Question for this entry: at which biaxial strain in the (001) plane does the density of NbRuO4 (Cmmm) come to 6.20 g/cm³ (within 0.01 g/cm³)? I answer it with PBE runs in SIESTA 5.4.2. Runs are possible at -1, 0, +1 and +2 % and at no other setting.

Starting at 0 %, I get 6.24 g/cm³.

The current value is too high, and stretching a crystal usually lowers its density. That points me to +1 %, which came out at 6.20 g/cm³.

That matches 6.20 g/cm³ within tolerance. Done.